Among 9 crystals of space group R-3m that contain silicon, I looked for one with a density of 4.45 g/cm³, within 0.04 g/cm³, calculating the density with revPBE in SIESTA for one candidate at a time. The known values of mean atomic mass for the candidates are these:

```
candidate  mean atomic mass (u)
NiRuSi4                   45.35
Zr3SiO8                   35.81
Ni4RuSi10                 41.11
CaSi2                     32.08
FeRuSi4                   44.88
CoRuSi4                   45.39
CoNi4Si10                 38.30
Ni4PtSi10                 47.38
VNi4Si10                  37.77
```

The search was guided by a trend seen in earlier results for crystals of space group R-3m that contain silicon, namely that a higher mean atomic mass mostly comes with a higher density. The search began with CoNi4Si10, which gave 4.69 g/cm³. Since this exceeds the target, I turned to a crystal with a lower mean atomic mass, namely VNi4Si10 (37.77 u), and obtained 4.46 g/cm³. This crystal is therefore the one sought, found after two runs.